The candidates are 15 crystals of space group C2/m that contain selenium. The goal is a density of 8.449 g/cm³, within 0.100 g/cm³. Each candidate is calculated separately with PBEsol in Quantum ESPRESSO. The search uses the known mean atomic mass of each candidate, given below.

```
candidate,mean atomic mass (u)
V2CoSe4,68.1
Pb4TeSeS2,137.4
Ge6TeSe5,79.9
Se,79.0
Pb2TeSe,155.2
LiAsSe2,60.0
HfSi3Se8,74.5
Sb4Te3Se3,110.7
TiNb2VSe8,76.4
Ni3Se4,70.3
TlCu2Se2O10,43.3
AuSe,138.0
Sn3Te2Se,115.1
Pb4TeSe3,149.2
Zr4TeSeN4,62.7
```

For crystals of space group C2/m that contain selenium, earlier results show a trend. Where the mean atomic mass is higher, the density is mostly higher. The choice of candidates follows this trend. Zr4TeSeN4 is calculated first. It gives 6.660 g/cm³. The result lies below the target. The search moves to a higher mean atomic mass. The next candidate is Sb4Te3Se3, with 110.7 u. It yields 6.370 g/cm³. The result for Sb4Te3Se3 does not follow the rule of thumb. It lies further from the target. Other factors besides the mean atomic mass matter. Since the value is too low, the next crystal needs a higher mean atomic mass. Pb2TeSe has a mean atomic mass of 155.2 u. Its calculated value is 8.395 g/cm³. Its result matches the target of 8.449 g/cm³ within the tolerance. This crystal is the one sought.